The task is to find which of 8 crystals of three elements has an effective hole mass of 1.14 mₑ, within 0.04 mₑ. For this, the effective hole mass of one candidate after another is calculated with revPBE, using GPAW. A different method, PBEsol, had been used to relax the crystal structures before these calculations were made.

Earlier calculations have provided the band gap of all candidates. They are collected in the following table.

| candidate | band gap (eV) |
|---|---|
| AlFe3O6 (R3) | 0.4 |
| MgZn2Se3 (P3m1) | 1.7 |
| V2CdO6 (C2/m) | 2.2 |
| Al2InN3 (Cc) | 2.1 |
| Ge2SnC3 (Cc) | 1.4 |
| AlBiO3 (R3m) | 2.6 |
| Cs2MnH6 (Fm-3m) | 2.7 |
| Ge2SnC3 (Cm) | 1.4 |

Earlier results for crystals of three elements show that those with a larger band gap mostly have a larger effective hole mass. This is used to guide the choice of the next candidate.

First, Cs2MnH6 is calculated, and a value of 1.87 mₑ is found.

A smaller band gap should bring the value down, so MgZn2Se3 is chosen, with 1.7 eV. Its result is 0.37 mₑ.

From the last two results, a straight line suggests a band gap of about 2.2 eV. The candidate closest to this is V2CdO6, with 2.2 eV, and a value of 1.12 mₑ is found.

This crystal is therefore the one that was looked for, and the search is complete.